The task is to find, among 13 crystals that contain lithium, one whose density is 2.46 g/cm³, within 0.20 g/cm³. I calculate candidates one by one with PBEsol in VASP 6.6.1. The table below lists the mean atomic mass of each candidate, which is already known.

| candidate | structure | mean atomic mass (u) |
|---|---|---|
| Li2CuAs | Heusler | 38 |
| Li6BiAsO8 | P2 | 28 |
| LiBeBO3 | P-1 | 12 |
| LiCdBi | half-Heusler | 109 |
| Li3NiC4 | Immm | 16 |
| LiAgS | Cmcm | 49 |
| LiTbPb | half-Heusler | 124 |
| LiSbS2 | P-3m1 | 48 |
| KLiMn2O4 | Pmm2 | 27 |
| LiP2HO6 | R32 | 17 |
| Li2BrCl | P4/mmm | 32 |
| RbLi3I4 | Pm-3m | 77 |
| Li6CS | P-6m2 | 11 |

Earlier results for crystals that contain lithium show that those with a higher mean atomic mass mostly have a higher density, and I use that to guide the choice.

1. The first candidate is Li2BrCl, with a density of 2.97 g/cm³.
2. Too high, so I move to a lower mean atomic mass. KLiMn2O4 has 27 u and comes out at 3.77 g/cm³.
3. With KLiMn2O4, the result gets worse instead of better, so the mean atomic mass does not settle everything. Since the result lies above the target, I pick Li6CS, whose mean atomic mass is lower at 11 u. It gives 1.49 g/cm³.
4. A linear estimate places the target at a mean atomic mass near 18 u. Among the remaining crystals, LiP2HO6 with 17 u is closest. It gives 4.08 g/cm³.
5. The value is too high. Next is LiBeBO3, with a lower mean atomic mass of 12 u, and it gives 2.44 g/cm³.

The search ends with LiBeBO3 at 2.44 g/cm³, after five runs.